### Pressure as a control on the lattice parameter a of K3LiO2 (Pn-3m)

The task was to find the pressure that brought the lattice parameter a of K3LiO2 (Pn-3m) to 5.60 Å, within 0.02 Å. Calculations were done with PBEsol in VASP. The available runs covered 0, 4, 8, 12 and 16 GPa and no other settings.

At 12 GPa, the first result was 5.69 Å. Because pressure usually shortens the lattice parameters, and the value so far was too high, we moved to 16 GPa. It gave 5.61 Å. This was within the tolerance, and the search ended after two runs.